Dependence of the Fermi velocity of FeCo3 (Pmmm) on strain along [010] under uniaxial stress

For FeCo3 (Pmmm), the strain along [010] under uniaxial stress was sought at which the Fermi velocity equals 3.069 ×10⁵ m/s to within 0.003 ×10⁵ m/s, using VASP with PBEsol. The runs are restricted to the settings -2, -1, 0, +1 and +2 %.

At -2 %, the first calculation yielded 2.985 ×10⁵ m/s. The first run was made at the extreme end of the available settings, and its result was too low. Only settings on one side therefore remain, and 0 % was taken next. It gave 3.045 ×10⁵ m/s. From a straight line through the last two points, the target is expected at approximately +0.8 %, so the nearest available setting, +1 %, was used next, giving 3.062 ×10⁵ m/s. This moved towards the target without reaching it. Continuing in the same direction, +2 % gave 3.070 ×10⁵ m/s. The required value of 3.069 ×10⁵ m/s is reproduced within the tolerance. No further settings were tried.